The target is a density of 10.166 g/cm³ for ZrHf2TiN4 (P2/m), within 0.020 g/cm³. The corresponding biaxial strain in the (100) plane is located by a sequence of PBEsol calculations in VASP 6.6.1. Runs can be performed at -2, -1, 0, +1 and +2 % and at no other settings.

The first run, at 0 %, gives 10.400 g/cm³.

The current value is too high. It is known that stretching a crystal usually lowers its density. The search therefore moves to +1 %, which yields 10.277 g/cm³.

Linear estimation from the last two results places the target near +1.9 %. The closest setting available is +2 %, where the value is 10.156 g/cm³.

The result is within the tolerance, so the search is complete after three runs.